Target for this series: a mean nearest-neighbour distance of 2.290 Å for Zr5C2N3 (R-3m), within 0.003 Å, by adjusting the biaxial strain in the (0001) plane. Calculations are done with PBEsol in Quantum ESPRESSO. The accessible settings are limited to -3, -1.5, 0, +1.5 and +3 %, and the answer is therefore confined to these values.

At −3 %, the result was 2.262 Å. The present result is too low, and because stretching a crystal usually moves its atoms apart, the appropriate side of the range is clear. The next run, at −1.5 %, returned 2.276 Å. According to a linear estimate based on the last two runs, the target lies at about 0.0 %. The nearest possible setting is 0 %, and it gave 2.291 Å. The target is reached at 0 %, with 2.291 Å, after three runs.